# Tuning the density of La3Pt2 (R-3) by share of Pt replaced by Pd

We want the share of Pt replaced by Pd that brings the density of La3Pt2 (R-3) to 7.76 g/cm³, give or take 0.10 g/cm³. Calculations with PBEsol, run in VASP, are used to find it. Only 0, 33.3, 66.7, 83.3 and 100 % are on offer as run settings.

The first run, at 33.3 %, gives 9.30 g/cm³.

The value is above the target. With only one point the direction is unknown, so we try 0 %, which gives 10.04 g/cm³.

The last step went the wrong way, so the next run is at 83.3 %, on the other side. It gives 8.19 g/cm³.

The last step went the right way but not far enough, so the next run is at 100 %, further on. It gives 7.82 g/cm³.

That is within the tolerance of the target, so the search stops here after four runs.